### Searching crystals with the zinc-blende structure for a wanted minimum direct gap

We looked for a crystal with a minimum direct gap of 4.1 eV, give or take 0.1 eV, among 13 crystals with the zinc-blende structure. Candidates were calculated one by one with WC in GPAW.

Here is the volume per atom for each candidate, taken from earlier calculations.

| candidate | volume per atom (Å³) |
|---|---|
| ZnSe | 22.30 |
| GaP | 20.60 |
| ZnS | 19.20 |
| ScN | 14.16 |
| AlN | 10.54 |
| ZnO | 11.76 |
| SiGe | 21.44 |
| GaAs | 23.01 |
| TiC | 12.89 |
| InP | 25.34 |
| SnC | 15.90 |
| SiSn | 26.93 |
| BN | 5.86 |

Since earlier results for crystals with the zinc-blende structure show a larger volume per atom mostly going with a smaller minimum direct gap, the search follows that pattern when choosing candidates.

Starting with ZnO, we get 0.6 eV.

Since that is too low, we pick BN, whose volume per atom is smaller at 5.86 Å³. Its result is 8.8 eV.

Drawing a straight line through the last two points, the target should sit near a volume per atom of 9.24 Å³. AlN is nearest among those left, with 10.54 Å³, and comes out at 4.1 eV.

This crystal is the one we were after, and the search ends.